# Adjustment of pressure to set the maximum zone-centre phonon frequency without LO shift of Lu (hcp)

Calculations with PBE in VASP were used to find the pressure giving Lu (hcp) a maximum zone-centre phonon frequency without LO shift of 137.3 cm⁻¹, within 1.0 cm⁻¹. Runs were possible only at the following settings: 0, 2, 4 and 8 GPa.

At 0 GPa, the first run gave 121.4 cm⁻¹. After the first run at an extreme setting gave a value that was too low, the search was limited to settings on one side. The result for 2 GPa was 129.1 cm⁻¹.

From the last two runs, a linear estimate pointed to about 4.1 GPa. At 4 GPa, the nearest setting available, the result was 136.7 cm⁻¹. This was within the tolerance, and the search ended after three runs.